This search looks for the biaxial strain in the (0001) plane that brings the density of ZnHgSe2 (P3m1) to 6.68 g/cm³ within 0.01 g/cm³. All runs use r2SCAN in VASP. The available settings were limited to -0.8, 0, +0.8 and +1.6 %.

Starting at -0.8 %, the calculation gives 6.82 g/cm³. So far the result is too high, and because stretching a crystal usually lowers its density, the search moves to 0 %. There the calculation gives 6.75 g/cm³.

The last two runs, joined by a straight line, point to about +0.80 %. The run is made at +0.8 %, the nearest available setting, with a result of 6.68 g/cm³. That result lies close enough to 6.68 g/cm³, so no further run is needed.